CrS2 (Fd-3m): vary biaxial strain in the (001) plane until the volume per atom is 16.47 Å³ (tolerance 0.05 Å³). Calculated with PBEsol using VASP. Runs are available only at -3, -1.5, 0, +1.5 and +3 %.

Start at +1.5 %. Result: 17.00 Å³.

The result is too high, and stretching a crystal usually gives it more volume. That points to -1.5 %, which was run next and gives 16.47 Å³.

That meets the tolerance. No further runs needed.